Sought is the biaxial strain in the (0001) plane at which B2PN (R3m) has a minimum direct gap of 1.31 eV (within 0.01 eV). Calculations with PBE in FLEUR are used for this. No settings other than -1, 0, +1 and +2 % are accessible for the runs.

At 0 %, a value of 1.36 eV is found in the first run.

This is too high, and with one run it is not yet known which way to go. A second run is made at +1 %, giving 1.31 eV. The result lies close enough to the target, and no further runs are needed. In total, two runs were made.